Target lattice parameter a of Mn (Fmmm): determination of the pressure

Target: a lattice parameter a of 2.7159 Å for Mn (Fmmm), within 0.0030 Å, set by pressure. Runs use PBE in VASP. Calculations are available only at 0, 5, 10, 15 and 20 GPa.

A first run at 5 GPa yields 2.7397 Å. With the value too high and given that pressure usually shortens the lattice parameters, the next run uses 10 GPa. It gives 2.7273 Å. The last two runs, joined by a straight line, reach the target at about 14.6 GPa. The run at 15 GPa, the nearest setting, yields 2.7163 Å. This meets the target within the tolerance, and no further runs are needed.